Runs with SevenNet-l3i5+D3(BJ) in SevenNet determine at which biaxial strain in the (0001) plane the density of MgTi2NiO6 (R3) equals 4.36 g/cm³, within 0.01 g/cm³. For this question, the workflow performs runs at -1, 0, +1 and +2 % and at no intermediate setting.

A first run at 0 % returns 4.45 g/cm³. The value so far is too high. Since stretching a crystal usually lowers its density, the search moves to +2 %, which gives 4.35 g/cm³. The target of 4.36 g/cm³ is met within the tolerance, so no further run is needed. Between the runs, exactly 4.36 g/cm³ corresponds to about +1.80 % by interpolation.